Finding the pressure that gives HfS2 (CdI2 type) a chosen minimum direct gap

Here the minimum direct gap of HfS2 (CdI2 type) should come out at 2.07 eV, within 0.02 eV. The unknown is the pressure. We search for it with r2SCAN+D3(BJ) runs in the unnamed plane-wave code. Calculations can be run at 0, 2, 4 and 8 GPa, and at no other setting.

Run one, at 0 GPa, returns 2.21 eV.

Starting at an extreme setting gave a value that was too high. Only one direction is now open. The next run uses 2 GPa and returns 2.07 eV.

This meets the target of 2.07 eV. We stop here.